**Screening crystals that contain phosphorus by longitudinal speed of sound**

The task: find, among 10 crystals that contain phosphorus, a crystal whose longitudinal speed of sound is 6.1 km/s, within 0.1 km/s. Each candidate gets its own PBE calculation in VASP 6.6.1. Below we list the mean atomic mass of the candidates, known beforehand.

| candidate | structure | mean atomic mass (u) |
|---|---|---|
| Ca6BiPCl6 | P4/mmm | 49.51 |
| B3SbP2 | Imm2 | 36.02 |
| Al3GaIn2P6 | P31m | 47.18 |
| Al2AsP | R-3m | 39.96 |
| Al2InP3 | Cmc2_1 | 43.62 |
| AuPS4 | I-4 | 59.36 |
| Al2SbP | P-4m2 | 51.67 |
| Cs2Rb2PI | R-3m | 99.11 |
| SrIn2SbP | P6_3mc | 94.00 |
| Al4SbAsP2 | R3m | 45.82 |

For crystals that contain phosphorus, earlier results link a higher mean atomic mass to a lower longitudinal speed of sound in most cases. We let this steer the search.

Our first choice, Ca6BiPCl6, yields 4.8 km/s.

Since the value lies below the target, we move to a lower mean atomic mass and take B3SbP2, at 36.02 u. It yields 8.4 km/s.

Joining the last two results with a straight line, we expect the target near a mean atomic mass of 44.64 u. The nearest candidate left is Al2InP3, with 43.62 u. It yields 6.3 km/s.

A straight line through the last two results puts the target at a mean atomic mass of about 44.34 u. Of the candidates left, Al4SbAsP2 comes nearest (45.82 u), and it gives 6.1 km/s.

The result lies within the tolerance of the target, which makes this the crystal we seek.